This entry records a search for the biaxial strain in the (11-20) plane at which GaAlN2 (P3m1) attains a mean nearest-neighbour distance of 1.915 Å to within 0.002 Å, using PBEsol in VASP. Calculations for this entry are available only at -1, 0, +1 and +2 %.

The first run, at 0 %, gives 1.909 Å. The value so far is too low, and since stretching a crystal usually moves its atoms apart, the next setting to try is +2 %, which gives 1.926 Å. Taking a straight line through the previous two runs, the target falls at about +0.7 %, and the closest setting that can be used, +1 %, produces 1.918 Å. No available setting reaches the target of 1.915 Å within the tolerance. It falls between the results of the neighbours 0 % and +1 %, of which +1 %, with 1.918 Å, is the closer. Joining the two results with a straight line puts the target at approximately +0.7 %.